The strain along [001] under uniaxial stress is varied until the mean nearest-neighbour distance of GaSb (zinc blende) lies within 0.0007 Å of 2.6736 Å. The mean nearest-neighbour distance is obtained with PBE+D3(BJ) in SIESTA 5.4.2. Only the settings 0, +1, +2 and +3 % are available for calculation.

Starting at 0 %, the result is 2.6717 Å.

The search has so far given a value that is too low. We used the fact that stretching a crystal usually moves its atoms apart to choose the next setting. That setting is +1 %. The result is 2.6750 Å. The search ends without a setting that meets the tolerance. The two neighbouring settings 0 % and +1 % bracket the target of 2.6736 Å. Their results both lie outside the tolerance. The closest result is 2.6750 Å, obtained with +1 %. Interpolating linearly between them gives about +0.6 %.